Tuning the density of GaCo (CsCl type) by biaxial strain in the (110) plane

For GaCo (CsCl type) we search for the biaxial strain in the (110) plane that gives a density of 8.934 g/cm³ within 0.020 g/cm³. Each run is a PBE calculation in VASP 6.6.1. Runs are possible only at 0, +1, +2 and +3 %.

Starting point: +2 %, which gives 8.723 g/cm³. The current result is too low. It helps to recall that stretching a crystal usually lowers its density. Following that, we moved to 0 %, with a result of 8.931 g/cm³. That is close enough to 8.934 g/cm³ to count, so the search ends after two runs.